Selecting a crystal by electron affinity among single layers

Of 9 single layers, one with an electron affinity of 5.86 eV, within 0.08 eV, is sought. Each candidate is calculated in turn with LDA in SIESTA 5.4.2.

For each candidate, the band gap is already available from earlier calculations:

```
candidate  band gap (eV)
Sn4Se5S3             0.7
ZrSn2S6              0.7
P                    0.6
TiSn2S6              0.4
LiBrO4               3.1
Zn3CdBr8             3.6
HfSn2S6              0.8
ZrMo2O8              3.1
Al2SeS               2.0
```

The choice is guided by earlier results for single layers, in which those with a larger band gap mostly have a smaller electron affinity. The first candidate is ZrSn2S6. Its electron affinity: 5.98 eV. Since the last result is too high, the next candidate has a larger band gap: HfSn2S6, at 0.8 eV, giving 5.93 eV. The target is 5.86 eV, and this crystal meets it. Total: two runs.